We look for the biaxial strain in the (001) plane that brings the in-plane stress of Li2MnCoP2 (P-4m2) to -1.043 GPa, to within 0.200 GPa, calculating with PBE+rVV10L in VASP 6.6.1. Calculations were possible only at -1, -0.5, +0.5 and +1 %.

Our first run is at +1 %, and it comes out at 1.764 GPa. The value so far is too high. Since more stretching needs more tensile stress, the next setting should lie on the side that corrects this, so we try -0.5 %, which gives -0.978 GPa. With this result inside the tolerance, we can stop the search.